The task: find the biaxial strain in the (001) plane at which Ga5InP6 (Cm) has a band gap of 0.89 eV, to within 0.02 eV. Each run is an LDA calculation in SIESTA. The structures used here come from an earlier relaxation with PBE, a different method. Only the settings -1.5, 0, +1.5 and +3 % are available for runs.

A first run at 0 % gives 1.04 eV.

Too high. To learn which way to move, we run a second time at +1.5 % and get 0.88 eV. The result is within the tolerance, so no more runs are needed. The search took two runs.